The task was to find the share of Ga replaced by Al at which the band gap of Ga2O3 (C2/m) reached 2.3 eV, within 0.1 eV. This was answered with calculations using PBE in GPAW. All structures used here had first been relaxed with PBEsol. Runs could be carried out only at 0, 25, 50, 75 and 100 %.

Starting at 25 %, the calculation returned 2.7 eV. This came out too high, but one run alone did not show the direction, so a second run followed at 75 %, giving 3.9 eV. The last two runs, joined by a straight line, pointed to about 8 %. The next run was therefore made at 0 %, the nearest available setting, and gave 2.3 eV. That result was close enough to 2.3 eV, so the search stopped after three runs.